## Selection by volume per atom from crystals of space group P3m1

Among 11 crystals of space group P3m1, which one has a volume per atom of 24.85 Å³ to within 0.40 Å³? I find out by calculating candidates one by one with SevenNet-l3i5+D3(BJ), in SevenNet 0.13.0.

The mean atomic mass of each candidate is already known and is listed below.

| candidate | mean atomic mass (u) |
|---|---|
| ZrSnSe3S | 79.82 |
| Ga2In2TeSe3 | 91.70 |
| AlCuNCl | 35.00 |
| MgZnSe2 | 61.91 |
| ZrSnSeS3 | 64.18 |
| LaAgSeO | 85.44 |
| Zn3In2S6 | 56.19 |
| Be3Cd3Se5S | 65.93 |
| Ga4In4Se7S | 82.69 |
| W2SeS3 | 90.47 |
| TiSn2Se3S3 | 68.71 |

Earlier results for crystals of space group P3m1 show that those with a higher mean atomic mass mostly have a larger volume per atom, and I use this to guide the choice. A first calculation, for Zn3In2S6, gives a volume per atom of 21.53 Å³. Too low. I therefore pick Be3Cd3Se5S, whose mean atomic mass is higher at 65.93 u, and obtain 21.75 Å³. To bring the value up I take ZrSnSe3S, whose mean atomic mass of 79.82 u is higher. It yields 24.68 Å³. This crystal fits 24.85 Å³, and it ends the search after three runs.